This section finds the pressure that gives MoN2 (P6_3/mmc) a lattice parameter c of 7.6979 Å, within 0.0040 Å. All runs used PET-OMat-S+D3(BJ) as implemented in UPET. Only 0, 5, 10, 15 and 20 GPa are available as settings for the runs.

At 0 GPa, the result is 7.7670 Å. The current result is too high. Because pressure usually shortens the lattice parameters, the search moved to 5 GPa, which gave 7.7472 Å. The step was in the right direction but too short. A run at 15 GPa gives 7.7123 Å. From a straight line through the last two results, the target lies at about 19.1 GPa. At 20 GPa, the closest setting, the value is 7.6969 Å. The search stops here, since the result matches 7.6979 Å within the tolerance.

Each run from the steps above is given in the table below, in the order performed.

| pressure (GPa) | c (Å) |
|---|---|
| 0 | 7.7670 |
| 5 | 7.7472 |
| 15 | 7.7123 |
| 20 | 7.6969 |